Calculations at the revTPSS level in VASP are used here to find, one by one, which of 9 crystals that contain scandium has an effective hole mass of 0.61 mₑ, within 0.07 mₑ. Listed here is band gap for the candidates, as found in earlier calculations.

```
candidate  structure  band gap (eV)
YSc4In3N8         Pm           0.99
ScAlN2         P-4m2           2.02
LaScB2S6         R-3           2.09
Sc3GaN4        P-43m           1.93
Sr2ScNbO6       I4/m           3.01
Sc2GaN3       I4/mmm           0.45
YScB2S6          R-3           1.83
LaScAl2O6      I-42m           3.05
Sc2CdS4       spinel           1.06
```

For crystals that contain scandium, earlier results indicate that effective hole mass is mostly larger where band gap is larger. The search uses this to pick candidates.

Starting with LaScAl2O6, the calculation gives 1.01 mₑ. Since the result is above the target, Sr2ScNbO6 is chosen next for its smaller band gap of 3.01 eV. Its result is 2.18 mₑ. Contrary to the rule of thumb, the value for Sr2ScNbO6 lies further off, so band gap does not settle everything. The search goes on from here. Since the result is too high, Sc2CdS4 is chosen next for its smaller band gap of 1.06 eV, and it gives 0.45 mₑ. Since the result is too low, YScB2S6 is chosen next for its larger band gap of 1.83 eV, and it gives 0.62 mₑ. The search is complete after four runs, since this crystal meets the target.